We want the lattice parameter a of Al4Sb2PN (R3m) at 3.9288 Å, within 0.0020 Å. Calculations with r2SCAN in the unnamed code tell us which pressure achieves this. Here the calculation accepts only a few settings, namely 0, 0.5, 1 and 2 GPa.

At 2 GPa, our first run yields 3.8967 Å.

The last value is too low, and pressure usually shortens the lattice parameters. So we step to 0.5 GPa, where the calculation returns 3.9276 Å.

That value lies close enough to the target, 3.9288 Å, and we stop after two runs.